The aim is to find the strain along [001] under uniaxial stress for which CsCoCuS2 (I-4m2) has a density of 5.183 g/cm³, with a tolerance of 0.006 g/cm³. Each run is a calculation with PBEsol in GPAW. Results can be looked up for the settings 0, +1.5, +3 and +4.5 %, but not for any intermediate setting.

At 0 %, the first run gives 5.225 g/cm³.

At this point the result is too high. It is known that stretching a crystal usually lowers its density. The search therefore continues with +1.5 %, and the value becomes 5.184 g/cm³. The result lies within the tolerance, and no further runs are needed.